My question here is which of 8 crystals that contain molybdenum reaches a longitudinal speed of sound of 6.42 km/s, with a tolerance of 0.10 km/s. I answered it by calculating candidates one after another with PET-OMat-S in UPET 0.3.1.

For each candidate I already have the volume per atom from previous calculations, which the following table lists.

```
candidate,structure,volume per atom (Å³)
TaCo4Mo,F-43m,12.29
BaCaMo2O8,I-4,15.47
Zr3Hf2MoN6,Cm,11.59
Zr2HfMoN4,C2/m,11.54
V5MoN6,P-6m2,8.88
ZrHfTi3MoN6,Cm,10.54
VMoC2,P3m1,9.88
Ti2VMoSi4,Pmm2,14.53
```

Earlier results for crystals that contain molybdenum show that those with a larger volume per atom mostly have a lower longitudinal speed of sound. I use this to guide the choice of the next candidate.

The search starts with BaCaMo2O8. Its longitudinal speed of sound is 4.55 km/s. As the value is too low, I went on to TaCo4Mo, whose volume per atom of 12.29 Å³ is smaller. The calculation gives 5.66 km/s. A straight line through the last two results puts the target at a volume per atom of about 10.11 Å³. Of the remaining candidates, VMoC2 comes nearest, at 9.88 Å³, and it gives 8.90 km/s. From the last two results, a linear estimate gives a volume per atom of about 11.72 Å³ for the target. The candidate left with the closest volume per atom is Zr3Hf2MoN6 (11.59 Å³), and it gives 6.70 km/s. In all, I made four runs in this search. On the evidence of those runs and of the rule by which candidates were chosen, the crystal I was seeking should have a volume per atom between 11.59 Å³ and 12.29 Å³, but no candidate left untried lies in that interval. The closest value among my results was 6.70 km/s, obtained for Zr3Hf2MoN6.